This search covers 11 crystals that contain silicon. We seek a longitudinal speed of sound of 6.49 km/s within 0.10 km/s. Each candidate is calculated in turn with MACE-MPA-0 in MACE 0.3.16. The table lists the mean atomic mass of each candidate, which is already known.

\begin{tabular}{lr}
\hline
candidate & mean atomic mass (u) \\
\hline
Sc2AlSi2 (Immm) & 34.6 \\
CoNi6IrSi8 (Pm) & 51.7 \\
Si3Ge9Sn4 (Cm) & 75.8 \\
ZrHfTi2Si4 (Pm) & 59.7 \\
NiPt7Si5Ge3 (Pm) & 111.4 \\
PdPt3SiGe3 (Pm) & 117.2 \\
Si5Ge9 (R3m) & 56.7 \\
AlIr2Si2 (P-3m1) & 93.5 \\
Pd3PtSi2Ge2 (Amm2) & 89.5 \\
ZrHfCo4Si4 (C2/m) & 61.8 \\
SrHfSi3O9 (P-6c2) & 35.3 \\
\hline
\end{tabular}

For crystals that contain silicon, mean atomic mass and longitudinal speed of sound mostly move in opposite directions in earlier results. A higher mean atomic mass therefore suggests a lower longitudinal speed of sound.

For ZrHfTi2Si4, the first candidate, the longitudinal speed of sound is 6.78 km/s. This is too high, so a crystal with a higher mean atomic mass is next: Si3Ge9Sn4, with 75.8 u. It gives 4.40 km/s. The last two results suggest, by a linear estimate, a mean atomic mass of about 61.7 u. ZrHfCo4Si4 is closest among those left, at 61.8 u. It yields 6.53 km/s. The tolerance is met. The search is complete after three runs.